At which biaxial strain in the (0001) plane does the band gap of HfSiC2 (P6_3mc) reach 1.846 eV, within 0.009 eV? We answer this with mBJ calculations in VASP. Before these calculations, we relax all crystal structures with PBE. Our setup supports runs at -0.8, 0, +0.8 and +1.6 % only.

At 0 %, the first calculation yields 1.863 eV.

To find the direction after a result above the target, we run at -0.8 % and obtain 1.820 eV. Between -0.8 % and 0 % there is no further setting, and the target of 1.846 eV sits between their results. Neither is within the tolerance. The search reports 0 % as the closest, at 1.863 eV, and estimates by a straight line that the target lies near -0.32 %.